Calculations with PET-OMAD-S in UPET 0.3.1 were used to find which of 9 crystals of space group Cmcm has a heat capacity at 300 K of 24.4 J/(K·mol of atoms), within 0.1 J/(K·mol of atoms). We calculated one candidate at a time. Previous calculations give the volume per atom of all candidates. They are summarised in the table that follows.

| candidate | volume per atom (Å³) |
|---|---|
| CaGe | 23.983 |
| TiSi | 14.527 |
| TiSi2 | 13.915 |
| HfPt | 18.274 |
| ZrNi | 16.143 |
| ZrSi | 17.284 |
| BaPd | 29.143 |
| HfSi | 16.708 |
| NiB | 7.852 |

Earlier results for crystals of space group Cmcm show that those with a larger volume per atom mostly have a higher heat capacity at 300 K. This trend guides the choice of candidates.

The first calculation, for HfSi, gave 22.6 J/(K·mol of atoms). With the result below the target, we turned to CaGe, whose volume per atom of 23.983 Å³ is larger. It yielded 24.4 J/(K·mol of atoms). It is therefore the crystal that was looked for. The search required two runs.